We look for the biaxial strain in the (0001) plane at which the Fermi velocity of NiB (NiAs type) equals 3.83 ×10⁵ m/s, allowing a tolerance of 0.01 ×10⁵ m/s. The answer comes from calculations with PBEsol in VASP. Calculations are available only at the following settings: 0, +1, +2 and +3 %.

Run one is made at 0 %. It gives 3.93 ×10⁵ m/s. The search began at one boundary of the settings, where the value proved too high. Moving to the only side left, it tries +2 % and finds 3.75 ×10⁵ m/s. A linear estimate from the last two results puts the target near +1.1 %. We run the closest available setting, +1 %, and obtain 3.83 ×10⁵ m/s. This meets the target within the tolerance, and the search stops after three runs.